The task is to find, among 10 crystals that contain nitrogen, one with a density of 5.27 g/cm³ within 0.40 g/cm³. Candidates are calculated one after another using vdW-DF-cx in SIESTA 5.4.2. Each candidate is listed below together with its mean atomic mass, which is known in advance.

```
candidate,mean atomic mass (u)
ZnGeN2 (P-6m2),41.5
BN (P-6m2),12.4
ZrNbCN (P4/mmm),52.5
ScGaN2 (P4/mmm),35.7
NbCrN (P4/nmm),53.0
CaInH2N (P-6m2),34.2
Zr3CN2 (P-3m1),52.3
TaIN (P3m1),107.3
WN (WC type),98.9
HfN (rock salt),96.2
```

Earlier results for crystals that contain nitrogen show that those with a higher mean atomic mass mostly have a higher density, and we use this to guide the choice.

The search begins with HfN, for which the result is 13.85 g/cm³.

Since the value is too high, we try CaInH2N, whose mean atomic mass is lower at 34.2 u. The result is 2.84 g/cm³.

From a straight line through the two most recent results, we need a mean atomic mass of about 47.9 u. Zr3CN2, with 52.3 u, is the closest of the remaining candidates and gives 7.08 g/cm³.

A straight line through the last two results puts the target at a mean atomic mass of about 44.6 u. Of the remaining candidates, ZnGeN2 comes nearest (41.5 u), and it gives 5.31 g/cm³.

That is within the tolerance, so the search ends here after four runs.